Which biaxial strain in the (0001) plane gives Ga2PN (P3m1) the wanted strain normal to the plane

I looked for the biaxial strain in the (0001) plane at which the strain normal to the plane of Ga2PN (P3m1) comes to 1.89 %, within 0.20 %, using SevenNet-l3i5 in SevenNet 0.13.0. Settings other than -3, -1.5, +1.5 and +3 % cannot be run.

I started at -1.5 %, which gives 0.92 %. The value so far is too low. Since a crystal that is stretched in a plane usually gets thinner across it, the next run was -3 %, which gave 1.88 %. That is close enough to 1.89 %, so no further runs are needed.